This example asks at which biaxial strain in its plane the mean nearest-neighbour distance of SbAsTe2Se (single layer) equals 2.952 Å, to within 0.004 Å. We answer it by calculations in CP2K 2026.2 with PBE. Calculations are available only at the following settings: 0, +1.5, +3 and +6 %.

We start at 0 % and obtain 2.920 Å. The value so far is too low. Since stretching a crystal usually moves its atoms apart, the next setting should lie on the side this indicates, so we try +3 %. It gives 2.954 Å. That is close enough to 2.952 Å, and the search stops after two runs. By interpolation between the runs, we can estimate that exactly 2.952 Å is reached at about +2.82 %.